Identifying, among crystals that contain arsenic, a crystal with a specified minimum direct gap

Among 10 crystals that contain arsenic, a crystal is sought with a minimum direct gap of 0.7 eV, within a tolerance of 0.1 eV. The minimum direct gap of each candidate is calculated in turn with HSE06, using PySCF. The geometries were not optimised in this step, having previously been relaxed with PBEsol.

Known values of the mean atomic mass for all candidates are collected in the table below.

```
candidate          mean atomic mass (u)
Al2AsP (P3m1)                     39.96
Al2SbAs (P3m1)                    62.66
AlAs (wurtzite)                   50.95
BaLiAs (P-6m2)                    73.06
AlInSbAs (Pmm2)                   84.62
B4SbAs3 (P-43m)                   48.72
Al4SbAs3 (P-43m)                  56.81
KSr2AsCl2 (P-6m2)                 60.03
Ga4Sb3As (I-42m)                  89.89
Ga2AsP (P-4m2)                    61.34
```

Among crystals that contain arsenic, a higher mean atomic mass has in earlier results mostly gone together with a smaller minimum direct gap. The search draws on this tendency.

The first calculation, for Al2AsP, gives a minimum direct gap of 2.7 eV. The result lies above the target. A candidate with a higher mean atomic mass is therefore selected, namely AlInSbAs, at 84.62 u, and its calculation yields 0.8 eV. With this value, the crystal meets the target of 0.7 eV and the search is complete after two runs.